Adjusting thickness of a film with (111) faces to reach a target mean nearest-neighbour distance for NiSi2 (fluorite)

Search over thickness of a film with (111) faces for NiSi2 (fluorite): the mean nearest-neighbour distance should come to 2.3108 Å within 0.0006 Å. Calculations: PBEsol, GPAW. The available settings are 6.2, 9.3, 12.4 and 15.6 Å, and no runs can be made at other values.

Run 1 at 15.6 Å yields 2.3205 Å.

With the first run at one end of the range and its value too high, there is only one direction left to search. 9.3 Å comes next and yields 2.3108 Å.

That lies close enough to the target of 2.3108 Å, and the search stops here after two runs.